**Picking one of the lithium-doped crystals that contain oxygen by its maximum gap near the Fermi level**

We look for a crystal with a maximum gap near the Fermi level of 3.32 eV, within 0.10 eV. There are 9 lithium-doped crystals that contain oxygen to choose from. Each candidate is calculated on its own, with PBEsol in Quantum ESPRESSO.

We already know the distance to the site's neighbours of every candidate from earlier calculations:

| candidate | crystal structure | defect | mean distance to neighbours (Å) |
|---|---|---|---|
| Na2Ta4O11 | R-3c | Li-doped, cell of 34 atoms | 2.5413 |
| MgZn2O3 | P3m1 | Li-doped, cell of 36 atoms | 1.9777 |
| MgO2 | R-3m | Li-doped, cell of 24 atoms | 2.1047 |
| MgZnO2 | P4/mmm | Li-doped, −1.5% biaxial strain in the (001) plane, cell of 32 atoms | 2.1318 |
| InGaZnO4 | R3m | Li-doped, cell of 28 atoms | 2.0147 |
| Mg3ZnO4 | Pm-3m | Li-doped, cell of 32 atoms | 2.1486 |
| MgH2O2 | – | Li-doped, sheet, cell of 35 atoms | 2.1469 |
| MnCuO2 | P-1 | Li-doped, cell of 32 atoms | 1.8222 |
| Cu2GeO4 | I4_1/amd | Li-doped, cell of 28 atoms | 1.9745 |

For lithium-doped crystals that contain oxygen, earlier results show that a larger distance to the site's neighbours mostly goes with a larger maximum gap near the Fermi level. We use this to pick the next candidate.

For Li-doped MgH2O2, the first candidate, the maximum gap near the Fermi level is 3.20 eV. The value is below the target. So the next crystal should have a larger distance to the site's neighbours. Li-doped Mg3ZnO4 has 2.1486 Å, and it gives 3.28 eV. This is the crystal we were looking for.